Searching crystals of three elements for a crystal of given minimum direct gap

Among 13 crystals of three elements, find one with a minimum direct gap of 0.834 eV (tolerance 0.100 eV). Calculations: revPBE in SIESTA, one candidate per run.

The formation energy of every candidate is already known from previous calculations:

| candidate | structure | formation energy (eV/atom) |
|---|---|---|
| AlGa5P6 | Cm | -0.46 |
| ZnPbS2 | P3m1 | -0.49 |
| Hf2SN2 | Immm | -1.74 |
| VGaC2 | P6_3mc | 0.37 |
| TiWO5 | I4mm | -2.31 |
| CaPbO2 | Pmma | -1.87 |
| HfTi2O6 | C2 | -3.06 |
| HfTiO4 | P-4m2 | -3.06 |
| YGaN2 | R-3m | -0.82 |
| ScInN2 | P-4m2 | -0.81 |
| Ca4ZnO5 | I4/m | -2.59 |
| ZrGeN2 | R-3m | -0.62 |
| AlIn3N4 | P-43m | -0.22 |

Among crystals of three elements, those with a higher formation energy have mostly had a smaller minimum direct gap in earlier results. That guides which candidate to try. First candidate ScInN2, result 1.845 eV. Since the value is too high, the next candidate is VGaC2, whose formation energy is higher (0.37 eV/atom). Result: 0.780 eV. This crystal fits, so the search stops.